The search covers 9 point defects in crystals that contain copper, looking for a change in volume per atom of 0.561 % within 0.100 %. I calculated the change in volume per atom for one candidate at a time, with PET-MAD-S 1.6+D3(BJ) in UPET.

The table below lists the distance to the site's neighbours for each candidate, as known from earlier calculations.

```
candidate     crystal structure                      defect  mean distance to neighbours (Å)
In3CuP2Te2                P-4m2  Si-doped, cell of 32 atoms                             2.53
LiCu3I4                   P-43m  Te-doped, cell of 32 atoms                             2.52
CuInS2                    I-42d  Cl-doped, cell of 32 atoms                             2.75
CdCu2GeS4                Pmn2_1  Ga-doped, cell of 32 atoms                             2.33
GaCuTe2                   I-42d  Ge-doped, cell of 32 atoms                             2.68
CdCu2SnSe4                I-42m  As-doped, cell of 32 atoms                             2.45
Cu2ZnSnS4                   I-4                    12.5% Si                             2.16
ZnCu2GeSe2S2             Pmn2_1                       25% I                             2.76
CuAuO                      Cmme  Hg-doped, cell of 24 atoms                             2.45
```

Among point defects in crystals that contain copper, a larger distance to the site's neighbours has mostly gone with a larger change in volume per atom in earlier results. I used that to guide the choice.

I started with Si-doped In3CuP2Te2, which gives 0.390 %.

Since the value falls short, the next candidate is Cl-doped CuInS2, whose distance to the site's neighbours of 2.75 Å is larger. The result is 1.359 %.

This is more than the target, which points toward a smaller distance to the site's neighbours. Ge-doped GaCuTe2, with 2.68 Å, gives 0.510 %.

This is close enough to the target of 0.561 %, so the search ends here, after three runs.